# Searching among crystals of space group Cc for a target density

For a set of 13 crystals of space group Cc, the task is to find one with a density of 2.0 g/cm³, within 0.2 g/cm³. Candidates are calculated one by one with SevenNet-l3i5 in SevenNet 0.13.0.

For every candidate, the mean atomic mass is known beforehand, as shown below.

| candidate | mean atomic mass (u) |
|---|---|
| AlGa2N3 | 34.74 |
| NbAsO5 | 35.40 |
| GaSbTe3 | 114.86 |
| CdSiAsP | 61.60 |
| LiNbSO2 | 32.78 |
| Zn4SiS6 | 43.81 |
| VWO5 | 44.97 |
| LaYBe2O5 | 36.20 |
| NbSbO5 | 42.09 |
| NbBiO5 | 54.55 |
| CoNi2Ru | 69.35 |
| SiO2 | 20.03 |
| HfWO5 | 63.19 |

Among crystals of space group Cc, a higher mean atomic mass has mostly come with a higher density in earlier results. The search used this to decide which candidate to try.

For the first candidate, VWO5, the result is 6.4 g/cm³. The value lies above the target. The next candidate, SiO2, has a lower mean atomic mass of 20.03 u and gives 2.1 g/cm³. The result matches the target of 2.0 g/cm³ within the tolerance, so this crystal is the one sought.